Target: a formation energy of -2.125 eV/atom, within 0.080 eV/atom, among 14 crystals of space group I-4. Each candidate is calculated separately with PBEsol in VASP.

The candidates and their volume per atom, taken from earlier calculations:

| candidate | volume per atom (Å³) |
|---|---|
| Hg2GeSnP4 | 23.6 |
| LiGePO4 | 13.5 |
| Li2AlGaSe4 | 23.0 |
| NaLaAu4O8 | 13.4 |
| AgSiBO4 | 11.1 |
| GaCuHg2Te4 | 30.4 |
| GeSnS4 | 25.4 |
| ZrHfNbGeO8 | 10.6 |
| CaMgInAgSe4 | 28.6 |
| AlIn4SbAs4 | 28.2 |
| GaIn4Sb5 | 33.3 |
| CuAg2PS4 | 19.3 |
| NaAl2AgTe4 | 31.8 |
| GaCdSbS4 | 24.5 |

Among crystals of space group I-4, a larger volume per atom mostly goes with a higher formation energy, according to earlier results. The choice of the next candidate follows this trend.

Hg2GeSnP4 is taken first. Result: 0.015 eV/atom. Since the result exceeds the target, the search turns to ZrHfNbGeO8, whose volume per atom is smaller, at 10.6 Å³. Its result is -2.878 eV/atom. Linear estimate from the last two points: target at a volume per atom of about 14.0 Å³. Closest remaining candidate: LiGePO4, at 13.5 Å³. Result: -1.958 eV/atom. A straight line through the last two results puts the target at a volume per atom of about 13.0 Å³. Of the remaining candidates, NaLaAu4O8 comes nearest (13.4 Å³). It gives -1.096 eV/atom. For NaLaAu4O8 the value departs from the target despite its volume per atom. Factors other than volume per atom play a role, and the search goes on. Since the result exceeds the target, the search turns to AgSiBO4, whose volume per atom is smaller, at 11.1 Å³. Its result is -2.108 eV/atom. With a deviation from -2.125 eV/atom inside the tolerance, this crystal is the one sought.